The aim is to identify one of 11 point defects in crystals that contain bismuth with a defect formation energy of 1.558 eV, accurate to 0.100 eV, and MACE-MPA-0 calculations in MACE are carried out candidate by candidate. Earlier calculations provide the outward shift of the neighbours for every candidate, as summarised below.

| candidate | crystal structure | defect | mean outward shift of neighbours (Å) |
|---|---|---|---|
| TlBiS2 | R-3m | S vacancy, cell of 27 atoms | 0.1 |
| InNi3Bi | P-6m2 | Bi vacancy, cell of 29 atoms | -1.1 |
| RbLi6BiO6 | R-3m | O vacancy, cell of 27 atoms | 0.2 |
| Ti4GaBiC2 | P-6m2 | Ga-on-C antisite, cell of 32 atoms | 0.3 |
| Ag2BiO3 | Pc | Bi vacancy (site 2 of 2), cell of 23 atoms | 0.6 |
| YMgBiSb | P4/nmm | Mg vacancy, cell of 31 atoms | -0.1 |
| Mg2BiSb3O12 | Cmm2 | O vacancy (site 2 of 6), cell of 35 atoms | 0.2 |
| PtBi2 | P31m | Bi vacancy (site 1 of 3), cell of 26 atoms | -0.1 |
| Bi3SbSe6 | – | Se vacancy (site 1 of 6), sheet, cell of 19 atoms | -0.1 |
| LiMgBi | half-Heusler | Bi vacancy, cell of 23 atoms | -0.1 |
| Y2NiPdBi2 | R3m | Bi vacancy (4-fold site), cell of 23 atoms | 0.0 |

Since earlier results for point defects in crystals that contain bismuth show that those with a larger outward shift of the neighbours mostly have a higher defect formation energy, the outward shift of the neighbours of each candidate offered a guide to where its defect formation energy would lie.

The search starts with the Bi vacancy in InNi3Bi, for which the calculation gives 0.365 eV. As the result falls short of the target, the search turns to a crystal with a larger outward shift of the neighbours, namely the Bi vacancy in PtBi2 (-0.1 Å), and obtains 0.766 eV. Because the last value is too low, the S vacancy in TlBiS2 is chosen next for its larger outward shift of the neighbours of 0.1 Å, yielding 1.524 eV. As this result meets the target within the tolerance, this crystal is the one being looked for, and the search was complete after three runs.